At which pressure does the mean nearest-neighbour distance of LiBr (rock salt) reach 2.52 Å, within 0.01 Å? Calculations with PBEsol in ABINIT 10.8.3 can answer this. Runs were possible at a fixed set of settings only. These were 0, 5, 10, 15 and 20 GPa.

At 0 GPa, the calculation gives 2.70 Å. It is known that pressure usually brings the atoms closer together. With the value too high, the search turns to 10 GPa. The result there is 2.52 Å. The value is within the tolerance. No further runs are needed.